### Adjusting pressure to reach a target lattice parameter c for SrLa2Sn3O9 (P-3m1)

At which pressure does the lattice parameter c of SrLa2Sn3O9 (P-3m1) equal 7.108 Å, within 0.010 Å? PBEsol calculations in VASP are used to answer this. Runs are available at 0, 2.5, 5 and 10 GPa and at no intermediate or further settings.

Starting at 0 GPa, the calculated value is 7.239 Å. So far the result is too high. From physics, pressure usually shortens the lattice parameters. Accordingly, 5 GPa was run next, and it gave 7.109 Å. This is sufficiently close to the target of 7.108 Å, so the search ends after two runs.